The question was at which strain along [0001] under uniaxial stress the volume per atom of Co3NiRu3 (R3m) reached 12.77 Å³, within 0.02 Å³. It was answered with MACE-MPA-0 calculations in MACE 0.3.16. Runs were available for -1.5, 0, +1.5 and +3 %, and only for these.

At 0 %, the starting point, the result was 12.50 Å³. The value so far was too low. Because stretching a crystal usually gives it more volume, the next run used +1.5 %, which gave 12.63 Å³. A straight line through the last two runs reached the target at about +3.1 %. The nearest available setting was +3 %, which gave 12.76 Å³. This was within the tolerance, and the search ended after three runs.

The following table records every run in the order it was made.

```
strain (%),volume per atom (Å³)
0,12.50
1.5,12.63
3,12.76
```